# Finding the thickness of a film with (0001) faces that gives Ti (hcp) a chosen mean nearest-neighbour distance

At which thickness of a film with (0001) faces does the mean nearest-neighbour distance of Ti (hcp) reach 2.8761 Å, within 0.0010 Å? Calculations with MEAM in LAMMPS answer this. The choice is limited to 4.6, 9.3, 13.9 and 18.6 Å, since runs are possible only there.

At 9.3 Å, the first run gives 2.8621 Å.

The result lies below the target, and one run cannot tell which way to move. Trying 18.6 Å gives 2.8756 Å.

This is within the tolerance, so the search ends after two runs.